Here we search 10 crystals of space group P-43m for a longitudinal speed of sound of 5.90 km/s. The tolerance is 0.07 km/s. We calculate one candidate after the other with PBEsol in the unnamed plane-wave code.

For each candidate we already know the mean atomic mass. The table lists it.

```
candidate    mean atomic mass (u)
Hf4PdPt3Ge4                141.34
ZrTi3Ni4Ge4                 63.34
MnCd3Te4                   112.82
Zr3TiNi4Ge4                 70.57
Sn5C3                       78.70
Zr4PdPt3Ge4                112.26
V4Fe4BiAs3                  71.74
Ti4Pt4SiGe3                101.48
Ti4PdPt3Ge4                 97.80
Al4AsP3                     34.47
```

Earlier results for crystals of space group P-43m show that those with a higher mean atomic mass mostly have a lower longitudinal speed of sound. We use this to guide the choice. We start with Sn5C3. The result is 4.57 km/s. Too low. The next candidate should have a lower mean atomic mass. We choose Al4AsP3, whose mean atomic mass is 34.47 u, and get 7.22 km/s. From the last two results, a straight line points to a mean atomic mass of roughly 56.50 u. We take ZrTi3Ni4Ge4, with 63.34 u, as the closest. It gives 6.30 km/s. A straight line through the last two results puts the target at a mean atomic mass of about 75.89 u. Of the crystals left, V4Fe4BiAs3 comes nearest, at 71.74 u. It gives 5.91 km/s. This is the crystal we were looking for.